## Which share of O replaced by P gives WO2 (sheet) the right maximum gap near the Fermi level

At which share of O replaced by P does WO2 (sheet) reach a maximum gap near the Fermi level of 1.16 eV, within 0.02 eV? We answer that by running PBEsol calculations in SIESTA. All structures had already been relaxed with r2SCAN before these calculations. The runs are limited to 0, 4.17, 7.14 and 12.5 %, with nothing in between.

Our first run is at 7.14 %, and it comes out at 1.09 eV. The value is below the target, but one run doesn't tell us which way to move. At 12.5 % we get 1.00 eV. A linear estimate based on the last two runs says about 3.0 %. The nearest setting we have is 4.17 %, giving 1.16 eV. That lands inside the tolerance around the target of 1.16 eV, so we stop.

Putting all of those runs in one place, in order, gives the following table.

```
share replaced (%),max. gap near the Fermi level (eV)
7.14,1.09
12.5,1.00
4.17,1.16
```